Setting the electronic permittivity of AgGaS2 (R-3m) through the choice of share of Ga replaced by In

Which share of Ga replaced by In gives AgGaS2 (R-3m) an electronic permittivity of 6.3, within 0.1? Runs with r2SCAN in the unnamed code settle it. Calculations are limited to the settings 0, 33.3, 66.7 and 100 %.

We start at 66.7 % and obtain 6.7. Too high. With a single point the direction is unknown, so we try 100 %, which gives 6.3. That meets the target 6.3 within the tolerance. Search complete after two runs.